Question: at which strain along [001] under uniaxial stress does the volume per atom of NaLaW2O8 (I-4) reach 14.45 Å³, within 0.01 Å³? Calculations with PBE in Quantum ESPRESSO are used to answer it. Runs are available only at 0, +1, +2 and +3 %.

Starting at 0 % yields 14.37 Å³. The value so far is too low. Since stretching a crystal usually gives it more volume, the next run moves to +2 %, which gives 14.52 Å³. From the last two points, a linear estimate places the target at about +1.1 %. The run at +1 %, the closest setting, returns 14.44 Å³. This lies within tolerance of the target of 14.45 Å³, and the search ends after three runs.